Among 15 crystals of two elements, one with a longitudinal speed of sound of 5.9 km/s is sought. The tolerance is 0.2 km/s. Candidates are calculated one after another with MACE-MPA-0 in MACE. Previous calculations provide the volume per atom of all candidates. The table below lists them.

| candidate | structure | volume per atom (Å³) |
|---|---|---|
| Fe2Ni3 | C2/m | 11.3 |
| CuCl | wurtzite | 20.1 |
| CoW7 | Cmmm | 15.5 |
| CdCo | P6/mmm | 17.6 |
| W2P3 | P-6m2 | 15.5 |
| Si11Ge | P3m1 | 20.6 |
| Pt3Si2 | Cmcm | 15.3 |
| LuS | rock salt | 19.7 |
| Cr2N | P-31m | 9.3 |
| Ru3Ge | P6_3/mmc | 14.1 |
| In4Au | Ccce | 25.7 |
| MnCu3 | Cu3Au type | 12.7 |
| SnO2 | rutile | 12.5 |
| In4Pd | Ccce | 24.5 |
| TaCu | WC type | 15.2 |

For crystals of two elements, earlier results link volume per atom and longitudinal speed of sound. A higher value of one mostly comes with a lower value of the other. The choice of candidates follows this. The first candidate is Pt3Si2. Its longitudinal speed of sound comes out as 4.6 km/s. The result is too low. So the search turns to a smaller volume per atom. The choice is Fe2Ni3, at 11.3 Å³. Its result is 5.9 km/s. The tolerance is met. The search ends after two runs.